**Search over biaxial strain in the (010) plane for a chosen volume per atom in Ta2NbMoSe8 (Imm2)**

The volume per atom of Ta2NbMoSe8 (Imm2) is to be brought to 21.31 Å³ (tolerance 0.06 Å³) by varying the biaxial strain in the (010) plane. Each run uses PBE+D3(BJ) in VASP. Runs can be set up at 0, +1.2, +2.4 and +3.6 %. Intermediate settings are not possible.

Run 1, at 0 %, gives 20.91 Å³.

The value is too low. Stretching a crystal usually gives it more volume, so the search moves to +2.4 %, which gives 21.73 Å³.

A straight line through the last two runs reaches the target at about +1.2 %. Nearest available setting +1.2 %: 21.32 Å³.

That meets the target 21.31 Å³ within tolerance. Search stopped after three runs.